Calculations with the unnamed code, using r2SCAN, are performed candidate by candidate in order to find which of 11 crystals that contain aluminium has a band gap of 0.91 eV, within 0.10 eV. Before these calculations, the structures were relaxed using rVV10. The following table lists the known mean atomic mass of all candidates.

\begin{tabular}{lrr}
\hline
candidate & structure & mean atomic mass (u) \\
\hline
AlB2Sb3 & P3m1 & 69 \\
AlB3P4 & Amm2 & 23 \\
AlB3N4 & Amm2 & 14 \\
AlBAs2 & P-3m1 & 47 \\
AlGaSbP & P3m1 & 62 \\
AlBN2 & P-6m2 & 16 \\
AlB2As3 & Amm2 & 46 \\
AlB3As4 & Amm2 & 45 \\
AlBN2 & P3m1 & 16 \\
Al2B4PN5 & Cm & 17 \\
AlB3Sb4 & Amm2 & 68 \\
\hline
\end{tabular}

Among crystals that contain aluminium, a higher mean atomic mass has generally gone together with a smaller band gap in earlier results. The search makes use of this. The calculation for AlB3N4, the first candidate, yields 3.00 eV. To lower the result, a candidate with a higher mean atomic mass is needed, and AlB2As3 (46 u) is calculated next, giving 0.94 eV. This is the crystal that was looked for, and no further candidates need be examined.